Calculations with PBEsol in VASP 6.6.1 are used to search 9 crystals of space group Pmm2 that contain arsenic for one with a minimum direct gap of 0.771 eV, within 0.030 eV. Only one candidate is calculated at a time. The table below lists the formation energy of the candidates, taken from earlier calculations.

```
candidate	formation energy (eV/atom)
CaCdAsI	-0.722
CaHgAsI	-0.690
Ga4As3P	-0.330
B4SbAsP2	-0.049
CaZnAsI	-0.715
Al3GaAs3P	-0.427
Mg3AsP	-0.554
Al3GaAsP3	-0.488
Ga3AlAs4	-0.343
```

The selection is guided by earlier results for crystals of space group Pmm2 that contain arsenic, in which a higher formation energy mostly accompanies a smaller minimum direct gap.

1. The search is begun with Mg3AsP, for which 1.189 eV is obtained.
2. Since the result exceeds the target, the next candidate should have a higher formation energy. Ga3AlAs4 is chosen (-0.343 eV/atom), and 0.754 eV is obtained.

This crystal meets the target within the tolerance, and no further candidates are examined after two runs.